Among 13 crystals of three elements, we look for a volume per atom of 19.64 Å³ with a tolerance of 0.40 Å³. The volume per atom of each candidate is calculated with PBE+U in VASP 6.6.1, one at a time.

We already know the mean atomic mass of each candidate. These values are listed here.

```
candidate,structure,mean atomic mass (u)
CrSn9O20,C2/m,48.0
KMn4O8,C2/m,29.8
Gd4Rh4Si3,C2/c,102.3
LuCoO3,Pnma,56.4
GdAl9Ni,P6_3/mmc,41.7
FeB2O4,C2/c,20.2
EuRh2Si,P6_3/mmc,96.5
Gd12In3Fe2,I4/mmm,137.8
Eu4Pd5P5,Cmcm,92.5
GdNi5Pb,P6_3/mmc,94.0
EuCu4P2,P4_2/mnm,66.9
Mn2SO4,Pnma,29.4
MnSb2O4,P4_2/mbc,51.8
```

Earlier results for crystals of three elements show that those with a higher mean atomic mass mostly have a larger volume per atom. This rule guides the choice of the next candidate.

First, GdAl9Ni is calculated. The result is a volume per atom of 17.60 Å³. This is too low, so the next candidate should have a higher mean atomic mass. We take LuCoO3, whose mean atomic mass is 56.4 u. It gives 10.05 Å³. Here the rule of thumb fails. The result for LuCoO3 moved away from the target, so the mean atomic mass is not the whole story. We keep searching. To raise the result, we choose a higher mean atomic mass. The candidate Gd4Rh4Si3 (102.3 u) gives 19.40 Å³. This crystal meets the target of 19.64 Å³ within the tolerance. The search ends here, after three runs.